The target is a volume per atom of 10.35 Å³ with a tolerance of 0.70 Å³, among 11 crystals of space group P3m1. Calculations use PET-OMat-S in UPET, one candidate at a time. Known values of mean atomic mass for all candidates:

```
candidate   mean atomic mass (u)
TiAlInP3                    47.1
MnFe2Co7                    57.9
ZnCdO2                      52.4
BaSiBH                      44.3
Ti2TaCo8Mo                  70.3
Ti2Mo2CN3                   42.7
Al2InBi3                   132.6
AlGaAg2S4                   55.1
TiCrSiC3                    27.3
AlIn5As6                    87.6
LiAgCl2                     46.4
```

Earlier calculations on crystals of space group P3m1 show mean atomic masses and volumes per atom rising mostly together: a higher mean atomic mass tends to come with a larger volume per atom. The search relies on this.

For ZnCdO2, the first candidate, the calculated volume per atom is 14.62 Å³. The last result is above the target, so Ti2Mo2CN3 follows, whose mean atomic mass of 42.7 u is lower. It yields 10.05 Å³. With this result, the crystal fits the target of 10.35 Å³, and no further candidates are needed. The search took two runs.